Determination of the biaxial strain in the (100) plane at which Ti3NbO8 (P2/m) attains a prescribed volume per atom

At which biaxial strain in the (100) plane does the volume per atom of Ti3NbO8 (P2/m) come to 11.212 Å³, within 0.030 Å³? Calculations with SevenNet-l3i5, carried out in SevenNet, are used to answer this. Calculations can be carried out only at the following settings: -3, -1.5, 0, +1.5 and +3 %.

The initial calculation at −3 % yields 10.837 Å³. With the value too low, the choice of the next setting follows from physics: stretching a crystal usually gives it more volume. The run at 0 % gives 11.104 Å³. Drawing a straight line through the last two points puts the target near +1.2 %. The next run is therefore made at +1.5 %, the nearest available setting, and gives 11.223 Å³. This is within the tolerance, and the search ends here.